Our question concerns Mn3Co4 (R-3m): which biaxial strain in the (0001) plane yields a mean nearest-neighbour distance of 2.369 Å within 0.003 Å? We proceed by running LDA calculations in the unnamed code. Calculations are available only at -3, -2, -1 and 0 %, so the answer has to be one of these settings.

The search opens with a run at 0 %, which gives 2.382 Å. Because stretching a crystal usually moves its atoms apart and the current value is too high, the search moves to -1 %. The result there is 2.369 Å. This is within the tolerance, so the search ends here.